For Si (C2/m), the distance to the site's neighbours is to be brought to 2.432 Å, within 0.001 Å, by choosing the share of Si replaced by Al. Calculations with PBEsol in the unnamed code at different settings settle the question. Here the available settings are 0, 2.08, 3.12 and 6.25 %, and results exist for no others.

The search opens with a run at 3.12 %, which gives 2.434 Å. That lies above the target. To learn which way to move, we add a run at 0 %, which gives 2.357 Å.

The target falls between what 0 % and 3.12 % gave, so 2.08 % comes next and gives 2.432 Å. With this result inside the tolerance, the search is finished.